Tuning the surface energy of CoMoSi (half-Heusler) through the thickness of a film with (110) faces

It is to be determined at which thickness of a film with (110) faces a surface energy of 1.944 J/m² ± 0.005 J/m² is obtained for CoMoSi (half-Heusler). PET-OMat-S calculations are run in UPET for this. Runs can be performed at the following settings only: 3.9, 5.9, 7.8 and 9.8 Å.

The search is started at 7.8 Å, where 1.881 J/m² results.

This lies below the target. To see which way to go, a second run is made at 5.9 Å, which gives 1.945 J/m². Since the tolerance is satisfied, the search stops at this point, after two runs.